For Ca3MgF8 (Cmmm), the task is to tune the biaxial strain in the (010) plane until the volume per atom is 12.653 Å³, within 0.030 Å³. Each setting is calculated with PBE in GPAW. The setup allows runs at -3, -2, -1 and 0 % only, and nothing in between.

The search begins at 0 %, with a result of 13.066 Å³. Our current value was too high. Physics helps here: stretching a crystal usually gives it more volume. That fixes the side of the next setting, -1 %, and the run there gave 12.868 Å³. A linear estimate from the two most recent runs gives about -2.1 %. The nearest available setting is -2 %, which yields 12.673 Å³. This result is inside the tolerance, so the search is complete.